Finding the biaxial strain in the (001) plane that gives AlGa6Sb7 (Imm2) a chosen volume per atom

For AlGa6Sb7 (Imm2), the task is to find the biaxial strain in the (001) plane at which the volume per atom equals 30.078 Å³ to within 0.020 Å³. The runs below are MACE-MPA-0 calculations done in MACE. Keep in mind that the settings are fixed in advance. Only -0.5, 0, +0.5 and +1 % can be used.

A first calculation at 0 % yields 29.825 Å³.

At this point the value is too low. It is known that stretching a crystal usually gives it more volume, so the search moves to +1 %. The result there is 30.081 Å³. This meets the tolerance, and the search finishes.